# The density of crystals that contain gallium and the search for a target value

Which of 9 crystals that contain gallium has a density of 5.47 g/cm³, within 0.06 g/cm³? This is found by calculations with r2SCAN+rVV10 in VASP 6.6.1, one candidate at a time. The mean atomic mass is already known for each candidate. It is listed below.

| candidate | structure | mean atomic mass (u) |
|---|---|---|
| ScGaTeSe2 | R3m | 80.04 |
| ScGaN2 | P3m1 | 35.67 |
| GaBN2 | P-62m | 27.14 |
| Ga4As3P | Pc | 66.83 |
| LiGaO2 | I4_1/amd | 27.17 |
| Ga2In2AsP3 | Pm | 67.12 |
| Ga4TeSe2S | P3m1 | 74.56 |
| AlGa2P2N | Imm2 | 40.40 |
| GaInSb2 | P3m1 | 107.02 |

It has been found for crystals that contain gallium that, where the mean atomic mass is higher, the density is mostly higher as well. This guides the search.

The search begins with ScGaN2. It gives 4.60 g/cm³.

This is too low. So a crystal with a higher mean atomic mass is taken next: ScGaTeSe2, with 80.04 u. It gives 5.30 g/cm³.

The result is too low. A higher mean atomic mass is therefore sought. GaInSb2 is chosen (107.02 u), and it gives 5.61 g/cm³.

Among the untried candidates, none has a mean atomic mass between 80.04 u and 107.02 u. This interval is where the wanted crystal is expected, given the results so far and the search rule. The search is therefore ended without a hit. The closest value was 5.61 g/cm³, for GaInSb2.